We wish to know the share of N replaced by P at which the density of YN (rock salt) comes to 4.8 g/cm³, give or take 0.1 g/cm³. Calculations with PET-OMat-S, carried out in UPET, will settle the question. The calculations can be carried out only at the following settings: 0, 25, 50, 75 and 100 %.

At 25 % the calculation gives 5.2 g/cm³. Too high so far. To learn which way the value moves, we add a run at 0 %, which yields 5.8 g/cm³. A linear estimate from the last two runs puts the target at roughly 42 %. The nearest setting we can use is 50 %, and there the result is 4.8 g/cm³. That result is close enough to the target of 4.8 g/cm³, and the search ends after three runs.